Calculations with LDA in CP2K are used to identify, among 10 crystals that contain aluminium, a crystal with a band gap of 2.87 eV, within 0.10 eV. Candidates are taken one at a time.

Earlier calculations give the following values of mean nearest-neighbour distance for the candidates.

```
candidate        mean nearest-neighbour distance (Å)
AlCu2Sn3 (Fmm2)                                2.708
AlGa3O6 (R3)                                   1.896
AlGa2InAs4 (Pm)                                2.455
AlGa4InAs6 (Cm)                                2.444
AlGaO3 (C2/m)                                  1.792
Al2PN (P-6m2)                                  2.089
ScAlN2 (Cmmm)                                  1.921
ScAlN2 (R3m)                                   1.931
Y2AlInN4 (P2/m)                                2.232
Al2GaP3 (P3m1)                                 2.346
```

In selecting candidates, use was made of the observation that crystals that contain aluminium with a larger mean nearest-neighbour distance mostly have a smaller band gap, according to earlier results.

For the first candidate, AlGa4InAs6, the band gap comes out as 0.47 eV. The result lies below the target, so AlGa3O6, whose mean nearest-neighbour distance is smaller at 1.896 Å, is calculated next. It yields 3.39 eV. The straight line through the two latest results indicates a mean nearest-neighbour distance of about 1.994 Å. Among those left, ScAlN2 (R3m), at 1.931 Å, is nearest. It yields 2.93 eV. Its value lies within the tolerance, and it is thus the crystal sought.